The target is a maximum zone-centre phonon frequency without LO shift of 245.9 cm⁻¹ for InSe (P6_3/mmc), within 0.9 cm⁻¹. The setting to vary is the biaxial strain in the (0001) plane. Each run uses r2SCAN+D3(BJ)-ATM in the unnamed code. The search is limited to the settings -4.5, -3, -1.5 and 0 %.

A run at 0 % comes first. It returns 227.7 cm⁻¹. An extreme setting was tried first. The value there is too low. Only one direction is left open. Setting -3 % is run next. It yields 239.7 cm⁻¹. A straight line through the last two runs reaches the target at about -4.6 %. The nearest available setting is -4.5 %. It gives 245.7 cm⁻¹. The target of 245.9 cm⁻¹ is met within the tolerance. The search stops here.